Search over strain along [010] under uniaxial stress for a chosen volume per atom of Ni3Pt (C2/m)

This search determined the strain along [010] under uniaxial stress at which the volume per atom of Ni3Pt (C2/m) equalled 12.09 Å³ within 0.01 Å³, using MEAM in LAMMPS. Only the settings -1, 0, +1 and +2 % were open to calculation.

The search began at 0 %, where the calculation gave 12.13 Å³.

The result up to this point was too high. Because stretching a crystal usually gives it more volume, the setting was changed to -1 %. This gave 12.09 Å³.

This met the tolerance, and the search stopped after two runs.